# Matching a required Young's modulus within crystals of space group Pnma

This entry records a search among 8 crystals of space group Pnma for one with a Young's modulus of 195.1 GPa, within 7.0 GPa. Candidates are calculated one after another with MACE-MPA-0+D3(BJ), using MACE 0.3.16. For reference, the table below lists the formation energy of every candidate from previous calculations.

\begin{tabular}{lr}
\hline
candidate & formation energy (eV/atom) \\
\hline
MgGeO3 & -2.30 \\
Y3NbO7 & -3.51 \\
Sb2Se2S & -0.31 \\
Sb2Te3 & -0.08 \\
Y2Se2O & -2.60 \\
Lu3NbO7 & -3.57 \\
Zn2BrN & -0.49 \\
Al2GeO5 & -2.72 \\
\hline
\end{tabular}

The choice is guided by earlier results for crystals of space group Pnma: in these, the Young's modulus is mostly lower where the formation energy is higher.

First, Y2Se2O is calculated: 79.3 GPa. This is too low, so a crystal with a lower formation energy is tried next: Lu3NbO7, whose formation energy is -3.57 eV/atom. It gives 192.7 GPa. The search ends with Lu3NbO7, whose value of 192.7 GPa meets the target of 195.1 GPa. In total, two runs were made.